**Search among crystals that contain selenium for a target band gap**

r2SCAN calculations in GPAW 26.7.0 are run one candidate at a time to find which of 10 crystals that contain selenium has a band gap of 3.493 eV, within 0.100 eV. PBEsol was used beforehand to relax the crystal structures.

For every candidate, the mean atomic mass is known in advance:

| candidate | structure | mean atomic mass (u) |
|---|---|---|
| Zn2TeSe | P3m1 | 84.3 |
| ZrHfSe4 | P-4m2 | 97.6 |
| ZrHfSeC | R3m | 90.2 |
| CaPbSe2 | R-3m | 101.3 |
| Zn3BeSe4 | P3m1 | 65.1 |
| Ba3ZrTi2Se9 | P4mm | 87.3 |
| Zn3CdTeSe3 | Cm | 84.1 |
| Cu2TeSe | P3m1 | 83.4 |
| Li8Se3O | Pm-3m | 25.7 |
| Li2Se | antifluorite | 31.0 |

Guiding the choice here is a trend from earlier results for crystals that contain selenium, in which a higher mean atomic mass mostly comes with a smaller band gap.

Starting with Zn2TeSe, the band gap comes out as 1.040 eV.

Li2Se follows, as its mean atomic mass of 31.0 u is lower and the last result was too low. The result is 3.455 eV.

This is within the tolerance of the target, so this crystal is the one sought.